# Finding the strain along [001] under uniaxial stress that gives Ga2B3P5 (Imm2) a prescribed minimum direct gap

At what strain along [001] under uniaxial stress does the minimum direct gap of Ga2B3P5 (Imm2) come to 1.482 eV? A result within 0.010 eV is accepted, and each run is made with HSE06@PBE in GPAW. Before the values were computed, the structures were relaxed with PBEsol. It is assumed that runs are possible at -2.4, -1.2, 0, +1.2 and +2.4 % and at no other settings.

At +2.4 %, the calculation yields 1.566 eV.

A result that is too high was obtained at the extreme setting used first. Hence only the settings on the remaining side need be considered. With +1.2 %, the value 1.515 eV is found.

From a linear estimate based on the last two results, the target should be reached near +0.4 %. The run is therefore made at 0 %, the closest setting available, and 1.463 eV is obtained.

The target 1.482 eV lies between the results for the neighbouring settings 0 % and +1.2 %, but neither result falls within the tolerance. The closest is obtained with 0 %, namely 1.463 eV. A straight line between the two results reaches the target at about +0.4 %.